This section searches 13 crystals of three elements for a formation energy of -1.88 eV/atom, with a tolerance of 0.07 eV/atom. Each candidate is calculated in turn with PBE+D4 using CP2K.

The candidates and their known mean atomic mass are listed in the table below.

| candidate | structure | mean atomic mass (u) |
|---|---|---|
| Na3SbS4 | I-43m | 40 |
| MgZnO2 | R3m | 30 |
| In2SbAs | P3m1 | 107 |
| Mg4Ag3Au | Im-3m | 77 |
| BiSbO4 | P2_1/c | 66 |
| MgZn2O3 | I-4m2 | 34 |
| TlAuP2 | R3m | 116 |
| Cs3Sb2Cl9 | P-3m1 | 69 |
| Al2SbP | Pmn2_1 | 52 |
| Sr2NCl | R-3m | 56 |
| K3SbS4 | I-43m | 46 |
| GaBP2 | R3m | 36 |
| Na3LiCl4 | Pm-3m | 27 |

For crystals of three elements, earlier results indicate that the mean atomic mass and the formation energy mostly rise together: a higher mean atomic mass tends to accompany a higher formation energy. The choice of candidates follows this.

The calculation for BiSbO4, taken first, yields -1.07 eV/atom.

Because the result is too high, GaBP2 is calculated next. Its mean atomic mass of 36 u is lower, and it yields -0.20 eV/atom.

Contrary to the rule of thumb, GaBP2 lies further from the target than the previous candidate. Other factors besides the mean atomic mass evidently matter, and the search goes on. To bring the value down, the next candidate is Na3LiCl4, with a lower mean atomic mass of 27 u. Its result is -1.93 eV/atom.

This crystal matches the target -1.88 eV/atom, so the search stops here after three runs.